# Finding the right strain along [11-20] under uniaxial stress for a chosen density in W2Te3Se (P3m1)

The question here is which strain along [11-20] under uniaxial stress brings the density of W2Te3Se (P3m1) to 9.37 g/cm³, within 0.01 g/cm³. We answer it with rev-vdW-DF2 calculations in Quantum ESPRESSO. The possible settings are -2.4, -1.2, 0, +1.2 and +2.4 %. Runs at other values are not an option.

To begin with, a run at 0 % gives 9.44 g/cm³. Physics gives a clear hint here, since stretching a crystal usually lowers its density. As the value so far is too high, the next step is +2.4 %, which yields 9.31 g/cm³.

A straight line through the last two runs reaches the target at about +1.3 %. The nearest available setting is +1.2 %, which gives 9.37 g/cm³. This meets the target of 9.37 g/cm³ within the tolerance, so no further runs are needed. In all, the search took three runs.